We want to find the biaxial strain in the (001) plane at which AlIn5P6 (Pm) has a density of 4.44 g/cm³, give or take 0.01 g/cm³. The runs use PET-MAD-S 1.6+D3(BJ) in UPET. Keep in mind that calculations can be run only at -2, -1, 0, +1 and +2 %, so the answer has to be one of these settings.

At −2 %, the first calculation gives 4.59 g/cm³. The result so far is too high, and stretching a crystal usually lowers its density. On that basis the search continues with 0 %, which returns 4.46 g/cm³.

The last step went the right way but not far enough, so we go on to +1 %. It gives 4.40 g/cm³. Between the neighbouring settings 0 % and +1 % the result crosses the target of 4.44 g/cm³, but neither run is within the tolerance. We therefore report the closer one, 0 %, with 4.46 g/cm³. A straight line through the two results suggests the target lies at about +0.3 %.